The objective is a mean nearest-neighbour distance of 2.496 Å for TiSi2 (Fddd), to within 0.001 Å, by adjusting the pressure. Each run is a PBEsol calculation in Quantum ESPRESSO. Calculations are available only at the following settings: 0, 1.5, 3 and 6 GPa.

The search begins at 0 GPa, which gives 2.522 Å.
The value so far is too high. Since pressure usually brings the atoms closer together, the next run uses 3 GPa, which gives 2.509 Å.
From a straight line through the previous two points, the target should be reached at roughly 6.0 GPa. The next run, at 6 GPa, gives 2.496 Å.
The result agrees with the target of 2.496 Å within the tolerance, so no further runs are needed.

A summary of the runs, arranged in the order in which they were made, is given in the following table.

| pressure (GPa) | mean nearest-neighbour distance (Å) |
|---|---|
| 0 | 2.522 |
| 3 | 2.509 |
| 6 | 2.496 |